Problem: which of 9 crystals that contain nickel has a bulk modulus of 95 GPa within 4 GPa? The bulk modulus is calculated one candidate at a time with PBEsol in GPAW 26.7.0. Values of formation energy for the candidates, from earlier calculations:

| candidate | structure | formation energy (eV/atom) |
|---|---|---|
| Y3ScNi4Bi4 | P-43m | -0.729 |
| CsRbNiF6 | F-43m | -2.225 |
| YNi2 | cubic Laves | -0.445 |
| NiSb | NiAs type | -0.321 |
| NiGe2 | fluorite | -0.242 |
| Ni3Au | Cu3Au type | 0.104 |
| LuNiBi | half-Heusler | -0.672 |
| MnNi6Sn | Fm-3m | -0.115 |
| TiNi | CsCl type | -0.370 |

Earlier results for crystals that contain nickel show that those with a higher formation energy mostly have a higher bulk modulus. This guides the choice of the next candidate.

Starting with NiGe2, the calculated bulk modulus is 126 GPa. Since the value lies above the target, LuNiBi is chosen for its lower formation energy of -0.672 eV/atom. It yields 96 GPa. This crystal is the one sought, and the search ends after two runs.